**Finding the biaxial strain in the (0001) plane that gives MgZnSe2 (P3m1) a chosen band gap**

For MgZnSe2 (P3m1), the band gap depends on the biaxial strain in the (0001) plane. The search seeks a band gap of 2.494 eV, within 0.010 eV. The calculations use GPAW 26.7.0 with HSE06@PBE. The calculations used structures relaxed beforehand with PBEsol. Calculations are available only at -1.6, -0.8, 0, +0.8 and +1.6 %.

A first calculation at 0 % yields 2.643 eV. The value is above the target. The direction is not yet known, so a second run follows at +0.8 %. The result is 2.605 eV. The last step went the right way but not far enough. The next run is at +1.6 %, further on. It gives 2.487 eV. This is within the tolerance, and the search ended. Between the runs, an interpolation puts exactly 2.494 eV at about +1.553 %.